**Adjustment of strain along [0001] under uniaxial stress to reach the required uniaxial stress of MgSiO3 (R3c)**

Calculations with PBEsol in CP2K were run to find the strain along [0001] under uniaxial stress that brought the uniaxial stress of MgSiO3 (R3c) to -5.1 GPa within 0.9 GPa. Only the settings -3, -1.5, +1.5 and +3 % were available for runs.

The search started at -3 %, which gave -9.4 GPa. Because more stretching needs more tensile stress, and because the value so far was too low, the search continued with -1.5 %. This run gave -4.6 GPa. The tolerance was met, and the search ended here.